The task is to find, among 10 crystals of space group R3, a crystal with a band gap of 1.6 eV within 0.2 eV. We calculate one candidate after another with r2SCANh, using VASP. We first relax all structures with PBEsol and then carry out the calculations on them.

We already know the mean atomic mass of all candidates, as the following table shows.

```
candidate	mean atomic mass (u)
AlGa2InS6	47.4
ScAlGa2O6	30.7
ScGa2InO6	39.5
Ga2InSb3	103.3
Sc2GaInSe6	74.8
Ti2ZnNiO6	31.6
LiPb2BiO6	72.6
Ti2CdNiO6	36.3
AlGaIn2O6	42.2
NaLiTa2O6	48.8
```

Earlier results for crystals of space group R3 show that those with a higher mean atomic mass mostly have a smaller band gap. I use this to guide the choice. We start with Ti2CdNiO6, whose band gap comes out at 3.9 eV. Since the last value is too high, the next candidate is LiPb2BiO6, with a higher mean atomic mass of 72.6 u. We obtain 1.5 eV. That is close enough to 1.6 eV, and the search ends with this crystal.